# A screen of crystals of two elements for a chosen minimum direct gap

We have 12 crystals of two elements. We want one whose minimum direct gap is 1.604 eV, give or take 0.100 eV. The minimum direct gap comes from WC calculations in FLEUR, one crystal after another. The crystal structures were relaxed beforehand with rev-vdW-DF2.

The mean atomic mass is already known for each candidate. The table lists it.

```json
[
  {"candidate": "WTe2 (P6_3/mmc)", "mean atomic mass (u)": 146},
  {"candidate": "PbO (P4/nmm)", "mean atomic mass (u)": 112},
  {"candidate": "WS2 (R3m)", "mean atomic mass (u)": 83},
  {"candidate": "BN (P6_3/mmc)", "mean atomic mass (u)": 12},
  {"candidate": "MoSe2 (P6_3/mmc)", "mean atomic mass (u)": 85},
  {"candidate": "GeTe (Pnma)", "mean atomic mass (u)": 100},
  {"candidate": "PbSe (Cmcm)", "mean atomic mass (u)": 143},
  {"candidate": "GaN (P6_3/mmc)", "mean atomic mass (u)": 42},
  {"candidate": "GeTe (rock salt)", "mean atomic mass (u)": 100},
  {"candidate": "BN (P-6m2)", "mean atomic mass (u)": 12},
  {"candidate": "MoS2 (P6_3/mmc)", "mean atomic mass (u)": 53},
  {"candidate": "WS2 (P6_3/mmc)", "mean atomic mass (u)": 83}
]
```

Among crystals of two elements, earlier results link mean atomic mass and minimum direct gap: those with a higher mean atomic mass mostly have a smaller minimum direct gap. This helps us pick.

1. The search begins with GeTe (rock salt), which gives 0.356 eV.
2. The result is below the target. Next: a crystal with a lower mean atomic mass, namely MoS2 (53 u). Result: 1.664 eV.

This crystal meets the target of 1.604 eV. The search ends after two runs.